# Searching crystals that contain tellurium for a chosen mean nearest-neighbour distance

Among 8 crystals that contain tellurium, we look for a mean nearest-neighbour distance of 2.641 Å, within 0.020 Å. Calculations with rev-vdW-DF2 in VASP handle one candidate at a time.

Each candidate comes with a known mean atomic mass:

| candidate | structure | mean atomic mass (u) |
|---|---|---|
| GeSbTe3 | R-3 | 115.4 |
| CoSb2Te4 | R-3m | 116.1 |
| WTeSe | P-3m1 | 130.1 |
| Ta2W2Te5Se3 | P3m1 | 133.7 |
| Pb2TeSe | R-3m | 155.2 |
| SnPb3TeSe3 | P4mm | 138.1 |
| MnTeS | P-6m2 | 71.5 |
| CoAgTe4 | P2/m | 112.9 |

In earlier results for crystals that contain tellurium, those with a higher mean atomic mass mostly had a larger mean nearest-neighbour distance. This rule shapes which candidate comes next. First up is CoAgTe4, with a result of 2.600 Å. The result is too low. The next pick is CoSb2Te4, with a higher mean atomic mass of 116.1 u. It returns 2.840 Å. That is too high, so the next candidate should have a lower mean atomic mass. The choice is GeSbTe3, whose mean atomic mass is 115.4 u. It gives 2.690 Å. The search ends here without a match. Judging by the results so far and the rule that guided the search, the wanted crystal should have a mean atomic mass between 112.9 u and 115.4 u. None of the untried candidates falls in that range. The closest result came from CoAgTe4, with 2.600 Å.